Which of these 11 crystals that contain gallium has a band gap of 1.645 eV, within 0.100 eV? We calculate the band gap one candidate at a time with PBEsol in FLEUR. Before these calculations, the structures had been relaxed with PBE.

We already have the mean atomic mass of each candidate, shown below.

| candidate | structure | mean atomic mass (u) |
|---|---|---|
| GaInAs2 | P-4m2 | 84 |
| LiGaC | P6_3/mmc | 30 |
| ScAlGaN3 | Imm2 | 31 |
| Al3Ga2InN6 | Cm | 35 |
| MgGa2O4 | spinel | 33 |
| Y2Ga8Co | P4/mmm | 72 |
| YAlGaN3 | Imm2 | 38 |
| GaNiPtRe | F-43m | 127 |
| V3Ga | Pm-3n | 56 |
| Lu3GaO6 | R3 | 69 |
| MgGa2O4 | R3m | 33 |

Among crystals that contain gallium, a higher mean atomic mass has mostly gone with a smaller band gap in earlier results. That guides which candidate we try. Starting with V3Ga, we get 0.000 eV. Below the target, so a lower mean atomic mass is next: ScAlGaN3 with 31 u. Result: 1.585 eV. That is close enough to 1.645 eV. This crystal is the answer, and the search took two runs.